### Matching a required phonon-limited electron mobility at 300 K within a set of crystals that contain indium

A phonon-limited electron mobility at 300 K of 607.93 cm²/(V s), with a tolerance of 60.00 cm²/(V s), is to be found among 11 crystals that contain indium. Each candidate is calculated separately with PBEsol in Quantum ESPRESSO. Mobilities combine HSE06 bands (VASP) with GGA electron–phonon couplings (Quantum ESPRESSO). The following table lists the previously calculated effective electron mass of each candidate.

\begin{tabular}{lr}
\hline
candidate & electron mass (mₑ) \\
\hline
ScAl2InN4 (R3m) & 0.57 \\
Al2InN3 (P3m1) & 0.20 \\
ScInN2 (P-4m2) & 0.27 \\
AlIn3N4 (P-43m) & 0.08 \\
Sc2AlInN4 (R3m) & 0.43 \\
AlIn2N3 (I-4m2) & 0.08 \\
YSc2InN4 (P2/m) & 0.27 \\
InBSbP (R3m) & 0.32 \\
InP (zinc blende) & 0.04 \\
ScInN2 (R3m) & 0.20 \\
Al2InN3 (P-3m1) & 0.36 \\
\hline
\end{tabular}

For crystals that contain indium, earlier results show that a larger effective electron mass mostly goes with a lower phonon-limited electron mobility at 300 K. This was used to guide the choice.

InP was calculated first and gives 3653.52 cm²/(V s).

As the result is above the target, Sc2AlInN4 was chosen next for its larger effective electron mass (0.43 mₑ). This gives 226.79 cm²/(V s).

The linear estimate based on the last two points gives an effective electron mass of about 0.39 mₑ. Among the candidates not yet calculated, Al2InN3 (P-3m1) is closest at 0.36 mₑ. It gives 475.71 cm²/(V s).

A straight line through the last two results puts the target at an effective electron mass of about 0.32 mₑ. Of the remaining candidates, InBSbP comes nearest (0.32 mₑ), and it gives 283.33 cm²/(V s).

Against expectation from effective electron mass, the result for InBSbP is further off. Thus effective electron mass is not all that counts, and the search proceeds. As the result is below the target, ScInN2 (P-4m2) was chosen next for its smaller effective electron mass (0.27 mₑ). This gives 596.54 cm²/(V s).

This crystal is thus the one that was sought, found after five runs.